The aim was to find the biaxial strain in the (001) plane that brings the strain normal to the plane of AlFe3Ni3Sb (Amm2) to 0.6 %, within a tolerance of 0.1 %, on the basis of PBEsol calculations carried out in VASP. Runs can be carried out only at -1.5, -0.75, +0.75 and +1.5 %, with no intermediate settings.

A first calculation at +0.75 % gives a value of −0.6 %.
So far the value is too low. It is known that a crystal that is stretched in a plane usually gets thinner across it, and the search therefore continues with −0.75 %, for which we obtain 0.6 %.
With this result inside the tolerance, the search stops, having taken two runs in total.